Finding the biaxial strain in its plane for a target minimum direct gap in As4Se3S3 (single layer)

At which biaxial strain in its plane does the minimum direct gap of As4Se3S3 (single layer) reach 1.563 eV, within 0.006 eV? We answer this with HSE06@PBE calculations in GPAW 26.7.0. The crystal structures were relaxed beforehand with PBE. Runs are only possible at the settings -1, 0, +1 and +2 %.

Starting at 0 %, the result is 1.649 eV. The value is too high. With a single point the direction is unclear, so we try +2 %, which gives 1.560 eV. This is within the tolerance, so the search ends.